### Which biaxial strain in the (111) plane gives AlN (zinc blende) the in-plane stress we want

So for AlN (zinc blende), we're looking for the biaxial strain in the (111) plane where the in-plane stress comes out at -10.5 GPa, within 1.0 GPa. The runs are PBE, done in VASP. Runs are possible at -2, -1, +1 and +2 %. That's the full list.

First run: +2 %. Result: 8.9 GPa. So far the value is too high. We know that more stretching needs more tensile stress. So the next setting is +1 %. It gives 4.6 GPa. Put a straight line through those two points. The target sits at roughly -2.5 %. We run -2 %, the nearest setting, and get -10.4 GPa. That is close enough to -10.5 GPa. The search is done after three runs.